Here is how I looked for the shear strain between [001] and [110] that brings the mean nearest-neighbour distance of Ga2InSb2As (I-4m2) to 2.8149 Å, within 0.0020 Å. All runs used MACE-MPA-0 in MACE 0.3.16. Runs are possible at 0, +1.5, +3 and +4.5 % and at no setting in between.

The first run, at 0 %, gave 2.9192 Å. After the first result came back too high at an end of the range, the search could only go one way. +1.5 % was next in line and returned 2.8271 Å. That went the right way but not far enough, so I went further, to +3 %. It gave 2.8206 Å. A linear estimate from the last two runs gives about +4.3 %. Running at +4.5 %, the nearest setting available, gave 2.8155 Å. This lands close enough to the target of 2.8149 Å, and the search ended after four runs.